Among 11 crystals of space group Pnma that contain thallium, I searched for the one whose formation energy is -0.287 eV/atom, with a tolerance of 0.050 eV/atom. I calculated the formation energy for each candidate in turn using PBE+U in VASP 6.6.1.

From earlier calculations, I already knew the volume per atom of each candidate. These values are listed here:

| candidate | volume per atom (Å³) |
|---|---|
| V2TlO4 | 14.21 |
| TlNiO3 | 11.29 |
| KCrTl2O3 | 20.15 |
| VTl2O3 | 20.88 |
| EuMgTl | 30.28 |
| VTlAgO4 | 17.08 |
| GdTlPt | 23.47 |
| MnTlGeO4 | 14.49 |
| InTlFeO3 | 17.74 |
| Mn2TlO4 | 13.64 |
| EuTlPd | 25.69 |

Among crystals of space group Pnma that contain thallium, a larger volume per atom mostly goes with a higher formation energy, according to earlier results. This helped me decide which candidate to try.

I began the search with InTlFeO3 and obtained -1.359 eV/atom. To bring the result up, I went to EuMgTl, which has a larger volume per atom (30.28 Å³). Its result was -0.303 eV/atom. So this is the crystal I was searching for, and I stopped at this point.